## Selecting from crystals of space group P-43m by bulk modulus

Calculations with PET-OMat-S in UPET are used to search 11 crystals of space group P-43m. The target is a bulk modulus of 77.70 GPa, with a tolerance of 6.00 GPa. One candidate is calculated at a time. Each candidate's mean nearest-neighbour distance is available from earlier calculations. These values appear in the table that follows.

```
candidate    mean nearest-neighbour distance (Å)
Na2Cd3Se4                                   2.75
ZnCd3Se4                                    2.57
ErY3Ni4Sb4                                  2.74
GaB3P4                                      2.06
GaAl3N4                                     1.91
Co4Mo4SiGe3                                 2.42
NaAg3I4                                     2.90
In4Sb3As                                    2.78
MgZn7Si4                                    2.56
Li4Zn4As3P                                  2.54
V4Ni4Si3Sn                                  2.38
```

Earlier results for crystals of space group P-43m show a pattern. Those with a larger mean nearest-neighbour distance mostly have a lower bulk modulus. This guides the choice of candidates.

A first calculation, for In4Sb3As, gives a bulk modulus of 37.25 GPa.

Too low. We move to a smaller mean nearest-neighbour distance and select MgZn7Si4, with 2.56 Å. There the value is 63.03 GPa.

The last two results define a straight line. It reaches the target at a mean nearest-neighbour distance of about 2.43 Å. Among those left, Co4Mo4SiGe3 is closest, at 2.42 Å, and gives 174.50 GPa.

A straight line through the last two results puts the target at a mean nearest-neighbour distance of about 2.54 Å. Of the remaining candidates, Li4Zn4As3P comes nearest, at 2.54 Å. It gives 64.85 GPa.

The search ends here without a match. The results so far, together with the rule that guided the search, place the wanted crystal at a mean nearest-neighbour distance between 2.42 Å and 2.54 Å. None of the untried candidates lies in that range. The closest result was that of Li4Zn4As3P, at 64.85 GPa.